At which biaxial strain in the (110) plane does the minimum optical phonon frequency of ZrO2 (P4_2/nmc) reach 103.8 cm⁻¹, to within 4.0 cm⁻¹? Calculations with PBE in VASP 6.6.1 are used to find out. A run may be requested at -3.6, -2.4, -1.2 and 0 %, but not at any other setting.

The search starts at 0 %. The result there is 73.2 cm⁻¹. With the first run already at an end of the range and its value too low, there was just one direction left to go. Moving that way to -1.2 % gave 92.9 cm⁻¹. Drawing a straight line through the last two results, we expect the target at about -1.9 %. The nearest setting we can use is -2.4 %. It gives 111.4 cm⁻¹. The target of 103.8 cm⁻¹ lies between the results for -2.4 % and -1.2 %, which are neighbouring settings, yet neither result falls within the tolerance. The closer of the two is -2.4 %, with 111.4 cm⁻¹. A straight line between the two results reaches the target at about -1.9 %.